The target is a volume per atom of 14.50 Å³ for TaNbMn2Ru4 (R-3m), with a tolerance of 0.03 Å³. We vary the biaxial strain in the (0001) plane and calculate each setting with PBE in VASP. We can run the calculation at -3, -2, -1 and 0 %, and at no other setting.

At 0 %, the first calculation gives 14.86 Å³. The result so far is too high, and stretching a crystal usually gives it more volume. On that basis the search continues with -2 %, which returns 14.50 Å³. This is within the tolerance, so the search ends here.